**In-plane stress of Ga2AsCl (Pmn2_1) as a function of biaxial strain in the (001) plane**

Calculations with PBEsol in GPAW 26.7.0 were used to determine the biaxial strain in the (001) plane at which the in-plane stress of Ga2AsCl (Pmn2_1) reaches 0.8 GPa, within 0.1 GPa. No settings other than -2, -1, +1 and +2 % were considered in the calculations.

First, a run at +1 % is performed, giving 0.4 GPa. The next run used +2 %, which gave 0.8 GPa. This setting was chosen on the side indicated by physics, since more stretching needs more tensile stress and the preceding value was too low. With 0.8 GPa at +2 %, the target is reached. The search required two runs.